## Adjustment of strain along [010] under uniaxial stress to set the band gap of ZrSnSe2S2 (C2)

This section finds, by PBE calculations in GPAW, the strain along [010] under uniaxial stress at which the band gap of ZrSnSe2S2 (C2) comes within 0.005 eV of 1.002 eV. Calculations are available only at -3, -1.5, 0, +1.5 and +3 %.

Starting at 0 %, the value obtained is 1.026 eV. Too high, and with a single point the direction is undetermined. A second run at +1.5 % yields 1.001 eV. This meets the target: at +1.5 %, the value is 1.001 eV. The search took two runs.